The biaxial strain in the (100) plane is varied until the density of FeCo2NiB4 (Pm) equals 7.691 g/cm³ to within 0.020 g/cm³. Each run is a calculation with MACE-MPA-0 in MACE. Runs can be carried out at -4.5, -3, -1.5 and 0 % only.

The search begins at 0 %, where the result is 7.339 g/cm³. With the value too low, the relation that stretching a crystal usually lowers its density determines the side on which to continue. The run at −3 % returns 7.595 g/cm³. Fitting a straight line to the two most recent runs gives an estimate of about −4.1 %. The nearest setting that can be used is −4.5 %, where the result is 7.705 g/cm³. This value agrees with the target of 7.691 g/cm³ within the tolerance, so no further run is required.